### Reaching a chosen minimum direct gap in TaNbO5 (Pm) by adjusting the biaxial strain in the (001) plane

The target is a minimum direct gap of 2.594 eV (within 0.020 eV) for TaNbO5 (Pm). Calculations with r2SCAN in VASP locate the required biaxial strain in the (001) plane. Runs are available at 0, +0.8, +1.6 and +2.4 % and at no intermediate values.

We start at 0 % and obtain 2.853 eV. Starting from the outermost setting produced a result that was too high. This leaves one side of the range, and +0.8 % is tried next, giving 2.642 eV.

Moving further in the same direction, we run at +1.6 % and obtain 2.519 eV. The search ends without a match. Results for +0.8 % and +1.6 %, which are adjacent settings, bracket the target of 2.594 eV, but both fall outside the tolerance. Of the two, +0.8 % comes closest at 2.642 eV. Linear interpolation places the target near +1.11 %.

All runs described above are listed below in the order in which they were performed.

```
strain (%)  minimum direct gap (eV)
0                             2.853
0.8                           2.642
1.6                           2.519
```